**Volume per atom of BAs (zinc blende) as a function of pressure**

For BAs (zinc blende), the pressure is sought that gives a volume per atom of 13.6 Å³ to within 0.1 Å³. Each setting is evaluated with PBE+D3(BJ) in GPAW. Because the runs were restricted to 0, 3, 6 and 12 GPa, intermediate settings are not considered here.

For the first run, at 3 GPa, the value obtained is 13.3 Å³. It is known that pressure lowers the volume per atom. With the current value too low, the search therefore continues at 0 GPa, where the result is 13.6 Å³. That value is acceptable, and the search is complete.